Find the strain along [1-100] under uniaxial stress for which the band gap of ScAlO3 (R3c) equals 5.30 eV, within 0.01 eV. The calculations use r2SCAN and run in the unnamed plane-wave code. The runs can be done at -1, 0, +1 and +2 %. No other settings are possible.

At 0 %, the first calculation gives 5.26 eV. The value falls short of the target. A second point is needed to see the trend. At +1 % we get 5.22 eV. The last two runs define a straight line. On it, the target lies at roughly -1.0 %. The closest setting we can use is -1 %, which gives 5.30 eV. This is within the tolerance, so the search ends.

Here are the runs from this exercise, listed in the order they were made.

```
strain (%)  band gap (eV)
0                    5.26
1                    5.22
-1                   5.30
```